**Which of the films with (100) faces has the wanted ionisation energy**

This section describes a search among 9 films with (100) faces for an ionisation energy of 8.15 eV, allowing 0.10 eV. Candidates are calculated one at a time with PBE+D3(BJ) in GPAW 26.7.0. The geometries entering these calculations come from an earlier relaxation with PBEsol.

As a starting point, earlier calculations supply the band gap of each candidate, summarised below.

```json
[
  {"candidate": "ZnSiN2(100)", "crystal structure": "Pna2_1", "film": "10.5 Å", "band gap (eV)": 2.071},
  {"candidate": "GeO2(100)", "crystal structure": "rutile", "film": "11.1 Å", "band gap (eV)": 1.931},
  {"candidate": "GeSnO4(100)", "crystal structure": "P-42_1m", "film": "4.6 Å", "band gap (eV)": 2.497},
  {"candidate": "Ga2O3(100)", "crystal structure": "C2/m", "film": "17.9 Å", "band gap (eV)": 2.190},
  {"candidate": "SnO2(100)", "crystal structure": "rutile", "film": "11.9 Å", "band gap (eV)": 1.348},
  {"candidate": "Mg4ZnO5(100)", "crystal structure": "–", "film": "13 Å, Mg at the surface", "band gap (eV)": 0.222},
  {"candidate": "Cu2GeSe3(100)", "crystal structure": "Imm2", "film": "4.0 Å", "band gap (eV)": 0.538},
  {"candidate": "Al5AsP4(100)", "crystal structure": "I-4", "film": "17.4 Å", "band gap (eV)": 0.535},
  {"candidate": "MgPbO2(100)", "crystal structure": "P4/nmm", "film": "4.0 Å", "band gap (eV)": 1.837}
]
```

The search is guided by a trend seen in earlier results for films with (100) faces, namely that those with a larger band gap mostly also have a higher ionisation energy.

Our first calculation is for Ga2O3(100), and the result is 7.15 eV. This is too low, so the next candidate should have a larger band gap. We take GeSnO4(100), with a band gap of 2.497 eV, and obtain 8.21 eV. With this value inside the tolerance, the search is complete after two runs, and this crystal is the one sought.